Among 12 crystals of space group P4/mmm that contain oxygen, we look for one whose elastic constant C44 comes to 62.35 GPa, with a tolerance of 3.00 GPa. We compute the elastic constant C44 candidate by candidate, using SevenNet-0 in SevenNet.

From earlier calculations, I already know the formation energy of every candidate:

```
candidate  formation energy (eV/atom)
TiPbTeO2                       -1.250
Zr2SnPbO6                      -2.355
SrCaTi2O6                      -3.155
NaInO                          -0.966
BaNaNb2O6                      -2.631
HfGeSO2                        -1.713
CaCuO2                         -1.805
ZrAl2PbO6                      -2.516
Ba2ZrPbO6                      -2.498
Ba2ZrHfO6                      -3.345
ZrHfCO                         -1.680
Sr2TiNbO6                      -2.987
```

The choice follows a trend from earlier results. In crystals of space group P4/mmm that contain oxygen, the elastic constant C44 is mostly lower when the formation energy is higher. We start with HfGeSO2, whose elastic constant C44 comes out at 19.14 GPa. Since the last value is too low, the next candidate is BaNaNb2O6, with a lower formation energy of -2.631 eV/atom. We obtain 67.11 GPa. A linear estimate from the last two results points to a formation energy of about -2.540 eV/atom. ZrAl2PbO6 comes closest among those left, with -2.516 eV/atom, and gives 103.07 GPa. With ZrAl2PbO6, the result moves the wrong way, contrary to the rule of thumb. This shows that more than the formation energy matters, so we keep searching. With the result above the target, we turn to a higher formation energy. The candidate CaCuO2 has a formation energy of -1.805 eV/atom and gives 30.99 GPa. Drawing a straight line through the last two points, we find the target at a formation energy of roughly -2.114 eV/atom. We choose Zr2SnPbO6, whose formation energy of -2.355 eV/atom lies closest, and obtain 46.95 GPa. To raise the result, we look for a crystal with a lower formation energy. Ba2ZrPbO6, at -2.498 eV/atom, gives 63.63 GPa. That is close enough to 62.35 GPa, and the search ends with this crystal.